The target is a transverse speed of sound of 2.32 km/s, with a tolerance of 0.10 km/s, among 13 crystals with the zinc-blende structure. Each candidate is calculated separately with PET-OMAD-S in UPET 0.3.1.

Earlier calculations give the volume per atom for every candidate, listed below.

| candidate | volume per atom (Å³) |
|---|---|
| BP | 11.53 |
| SnC | 15.94 |
| GaN | 11.38 |
| GaP | 20.10 |
| MgO | 12.01 |
| AlAs | 22.90 |
| PtGe | 21.26 |
| InAs | 28.27 |
| TiC | 12.86 |
| ZnO | 11.79 |
| GaBi | 31.64 |
| CdS | 24.74 |
| ZnSe | 22.38 |

The choice follows a trend seen in earlier results for crystals with the zinc-blende structure: those with a larger volume per atom mostly have a lower transverse speed of sound. I started with ZnO and got a transverse speed of sound of 2.59 km/s. The result is above the target, so I moved to a crystal with a larger volume per atom, namely MgO at 12.01 Å³. It gives 4.22 km/s. MgO broke the rule of thumb and moved the result away from the target, so more than the volume per atom is involved. The search continues. To bring the value down, the next candidate has a larger volume per atom: GaP (20.10 Å³). The result is 3.29 km/s. From the last two results, the linear estimate is a volume per atom of about 28.54 Å³. Among those left, InAs is nearest with 28.27 Å³. It gives 2.17 km/s. Too low. The next candidate is CdS, whose volume per atom is smaller at 24.74 Å³, and it gives 1.85 km/s. This run on CdS did not follow the expected trend, so the volume per atom is not the only thing that counts. The search continues. To bring the value up, the next candidate has a smaller volume per atom: ZnSe (22.38 Å³). The result is 2.28 km/s. That matches the target within the tolerance, so the search stops with this crystal.